Finding the pressure at which Nb2SiC (Pmmn) reaches a target density

In this exercise, we look for the pressure at which Nb2SiC (Pmmn) has a density of 6.53 g/cm³, to within 0.02 g/cm³. The calculations use PBE in CP2K. The available runs cover 0, 3, 6 and 12 GPa, and no other settings.

The first run, at 12 GPa, gives 6.91 g/cm³. The current value is too high. We know that pressure raises the density. That points to 3 GPa as the next setting, and it gives 6.62 g/cm³. Drawing a straight line through the last two results, we expect the target at about 0.2 GPa. We run at the closest available setting, 0 GPa, and get 6.52 g/cm³. We are within the tolerance now, so the search stops here after three runs.